## Which of the crystals that contain oxygen has the wanted elastic constant C33?

I have 10 crystals that contain oxygen to choose from and want one with an elastic constant C33 of 219.57 GPa, within 10.00 GPa. The elastic constant C33 is calculated with MACE-MPA-0 in MACE, candidate by candidate. From earlier calculations I already know the formation energy of each candidate:

```
candidate          formation energy (eV/atom)
LiHgAs3O6 (R3)                         -1.215
YGa2InO6 (P-3m1)                       -2.360
AlInCu2O4 (P-3m1)                      -1.644
CuBiO3 (R-3c)                          -0.916
YCuTeO (P3m1)                          -1.602
Hf2InCuO6 (R3)                         -2.605
TiSiO4 (P-3m1)                         -2.991
HfO2 (P4_2/mnm)                        -3.713
Mg2ZnCuO4 (P4mm)                       -1.903
GaInO3 (R3m)                           -1.457
```

Within crystals that contain oxygen, the earlier data show that a higher formation energy usually means a lower elastic constant C33. This guides which crystal I look at next.

1. I start with Hf2InCuO6, whose elastic constant C33 comes out as 162.76 GPa.
2. That is too low, so I turn to a crystal with a lower formation energy: TiSiO4, whose formation energy is -2.991 eV/atom. It gives 218.86 GPa.

This crystal meets the requirement, so no further candidates need to be checked.